Finding the strain along [1-100] under uniaxial stress that gives Al5GaN6 (P31m) a chosen transverse strain

Here we look for the strain along [1-100] under uniaxial stress at which the transverse strain of Al5GaN6 (P31m) equals -0.24 %, within 0.02 %, based on PBE calculations in Quantum ESPRESSO. Runs are available only at the following settings: -1, -0.5, +0.5 and +1 %.

At +0.5 %, the starting point, the result is -0.12 %. Going to +1 % is the natural next step, because the value is too high and a crystal that is stretched in one direction usually shrinks across it. The run at +1 % gives -0.24 %. This result is close enough to the target of -0.24 %, and the search stops after two runs.